Searching films that contain arsenic for a chosen ionisation energy

We searched 10 films that contain arsenic for one with an ionisation energy of 5.396 eV, within 0.030 eV, computing the ionisation energy of each candidate in turn with r2SCAN in the unnamed plane-wave code.

The band gap of every candidate is available from earlier calculations and is collected here.

| candidate | crystal structure | film | band gap (eV) |
|---|---|---|---|
| AlGa2As3(100) | Imm2 | 10.0 Å | 1.110 |
| PdAsSe(110) | P2_13 | 4.3 Å | 0.184 |
| Ga2AsP(11-20) | R3m | 9.8 Å | 1.144 |
| BaCd2As2(10-11) | P-3m1 | 10.4 Å | 0.663 |
| AlInBiAs(11-20) | R3m | 15.6 Å | 0.553 |
| CdGeAsP(11-20) | R3m | 8.1 Å | 0.367 |
| GaIn2As3(11-20) | P3m1 | 10.7 Å | 1.070 |
| GaAlAs2(110) | I-42d | 14.0 Å | 1.152 |
| Al6As5P(010) | Cm | 12.1 Å | 1.421 |
| AlGaBAs3(11-20) | P3m1 | 5.8 Å | 0.533 |

In earlier results for films that contain arsenic, the ionisation energy was mostly higher where the band gap was larger. The search uses this as a guide.

The first candidate is AlGaBAs3(11-20), whose ionisation energy comes out as 4.766 eV.

As this falls short of the target, we moved to Al6As5P(010), a crystal with a larger band gap (1.421 eV), which gives 5.670 eV.

The last two results, taken on a straight line, call for a band gap near 1.152 eV, and the best match remaining, GaAlAs2(110) with 1.152 eV, gives 5.388 eV.

This is within the tolerance, so the crystal sought has been found after three runs.